The share of Mg replaced by Al is varied until the density of MgSi2 (R-3m), calculated with PBEsol in VASP, lies within 0.02 g/cm³ of 2.66 g/cm³. The choice is limited to 0, 25, 50, 75 and 100 %, since runs are possible only there.

The search starts at 50 %, which gives 2.50 g/cm³. The result lies below the target, and one run cannot tell which way to move. Trying 25 % gives 2.42 g/cm³. A straight line through the last two runs reaches the target at about 100 %. The nearest available setting, 100 %, gives 2.67 g/cm³. This meets the target of 2.66 g/cm³ within the tolerance after three runs.